**Finding the strain along [1-100] under uniaxial stress that gives WMo2Se2S4 (P3m1) a wanted minimum direct gap**

At which strain along [1-100] under uniaxial stress does the minimum direct gap of WMo2Se2S4 (P3m1) reach 0.867 eV, within 0.007 eV? This is answered with rev-vdW-DF2 calculations in VASP. Possible runs are restricted to the settings 0, +0.75, +1.5 and +2.25 %.

The first run, at +0.75 %, gives 0.920 eV. Too high. One run alone does not tell which way to move, so a second run follows at +1.5 %, giving 0.885 eV. The direction was right but the step too small. A run at +2.25 % gives 0.852 eV. Result: no setting found. Between +1.5 % and +2.25 % there is no further setting to try, and the target 0.867 eV lies between their results without either being within the tolerance. Closest: +2.25 %, 0.852 eV. Estimated crossing by a straight line: about +1.91 %.